The aim is to find the biaxial strain in the (001) plane at which the density of Si3SnO8 (P2/m) reaches 4.977 g/cm³, within 0.008 g/cm³. Calculations with MACE-MPA-0 in MACE are used to answer this. At settings other than -1.6, -0.8, 0, +0.8 and +1.6 %, no runs could be done.

Starting at 0 % gives a value of 5.021 g/cm³. Up to this point the value was too high. It is known that stretching a crystal usually lowers its density, so the search moved to +1.6 % and obtained 4.937 g/cm³. A linear estimate based on the last two runs points to about +0.84 %. We therefore run at +0.8 %, the closest available setting, and obtain 4.979 g/cm³. This meets the target within the tolerance, which ended the search.

The runs described so far are summarised below in the order in which they were made.

```
strain (%)  density (g/cm³)
0                     5.021
1.6                   4.937
0.8                   4.979
```